## Share of Ga replaced by B required for a given lattice parameter c of GaP (wurtzite)

For GaP (wurtzite), the share of Ga replaced by B is varied until the lattice parameter c equals 5.667 Å within 0.070 Å. Each run uses r2SCAN in the unnamed plane-wave code. The available settings are restricted to 0, 33.3, 50, 83.3 and 100 %.

At 33.3 %, the first calculation yields 5.951 Å.

The value is too high. With a single run the direction is unknown, so a second run follows at 83.3 %, giving 5.470 Å.

By a linear estimate through the last two points, the target lies at about 63 %. The next run uses 50 % and yields 5.796 Å.

Final state of the search: no setting within the tolerance. The results for the neighbouring settings 50 % and 83.3 % enclose 5.667 Å. Of the two, 50 % comes closest, at 5.796 Å. The straight-line estimate for reaching the target is about 63 %.